### Selecting among crystals of space group P-3m1 by density

Calculations with LDA in the unnamed code are used to search 13 crystals of space group P-3m1 for one with a density of 5.392 g/cm³, within 0.300 g/cm³. Only one candidate is calculated at a time.

The mean atomic mass of each candidate is already known and is listed below.

```
candidate  mean atomic mass (u)
Nb4CN3                    53.21
Nb2W                     123.22
GeSnO4                    42.56
CdPt2Se3                 123.25
GaInN2                    53.14
Ag2GePbO4                 69.95
HgPt2Se3                 137.94
Co2RuSi6                  43.05
HfTiTaN3                  74.89
Rb2PdC2                   60.28
InBN2                     38.41
Ru2W                     128.66
Cs2PdC2                   79.25
```

Earlier results for crystals of space group P-3m1 show a tendency for a higher mean atomic mass to go with a higher density, and this tendency guides the search. The search is begun with GeSnO4, for which 5.914 g/cm³ is obtained. As the result is too high, InBN2 is taken next, its mean atomic mass of 38.41 u being lower. The calculation gives 5.232 g/cm³. This crystal is therefore the one sought, and the search is ended.